Which biaxial strain in the (100) plane gives Ga2AsP (P-4m2) a mean nearest-neighbour distance of 2.433 Å, within 0.001 Å? Runs with PBE in GPAW settle it. The search is limited to -0.5, 0, +0.5 and +1 %, as runs at other settings are not possible.

A run at 0 % yields 2.441 Å. The current value is too high. It is known that stretching a crystal usually moves its atoms apart. This points to -0.5 %, and the run there gives 2.433 Å. Close enough to the target. Search finished after two runs.